Setting the strain normal to the plane of Mg3B5C (Amm2) by varying the biaxial strain in the (010) plane

The question is which biaxial strain in the (010) plane gives Mg3B5C (Amm2) a strain normal to the plane of -0.3 %, with a tolerance of 0.1 %. PBE calculations in GPAW settle it. The choice is limited to -2.4, -1.2, +1.2 and +2.4 %, since calculations are possible at these settings and at no others.

A first run at -2.4 % yields 0.5 %.

It is known that a crystal that is stretched in a plane usually gets thinner across it. Because the current value is too high, the next run used +1.2 % and obtained -0.3 %.

Since the result is within the tolerance, the search ends.